**Searching crystals that contain chlorine for a given shear modulus**

Consider 12 crystals that contain chlorine. Using LDA in GPAW, we calculate the shear modulus candidate by candidate until one reaches 35.4 GPa within 1.0 GPa.

From earlier calculations we have the formation energy for each candidate. These values are shown below.

```
candidate,structure,formation energy (eV/atom)
TaClF3,cubic perovskite,-2.42
Tl2TeCl6,Fm-3m,-0.96
K2TeCl6,Fm-3m,-1.46
SrClF,P4/nmm,-3.53
CaClF,P4/nmm,-3.47
Cs2TeCl6,Fm-3m,-1.56
PbClF,P4/nmm,-1.98
Li6MgCl8,Fm-3m,-2.04
KAuCl4,I4/mcm,-1.06
BaClF,P4/nmm,-3.51
Cs2Ge2Br3Cl3,Cm,-1.48
CsPbBr2Cl,P4/mmm,-1.56
```

For crystals that contain chlorine, earlier results indicate that formation energy and shear modulus mostly run against each other. A higher formation energy tends to mean a smaller value of shear modulus, and we let this steer the search.

Beginning with KAuCl4, we find 2.9 GPa. We are below the target and therefore move to a lower formation energy. For CaClF, at -3.47 eV/atom, we find 35.9 GPa. This is the crystal we were looking for, and it took two runs to find it.